At which thickness of a film with (110) faces would the band gap of AlAs (zinc blende) come to 0.84 eV, within 0.02 eV? We answered this with LDA runs in SIESTA. The geometries used here came from an earlier relaxation with PBE. The search was limited to the settings for which runs were possible, namely 6.1, 10.1, 14.2 and 18.2 Å.

At 6.1 Å, the first result was 0.29 eV. Because the first run, at an extreme setting, already gave a value that was too low, the search could only move in one direction. 14.2 Å came next and gave 0.85 eV. The value was within the tolerance, which ended the search.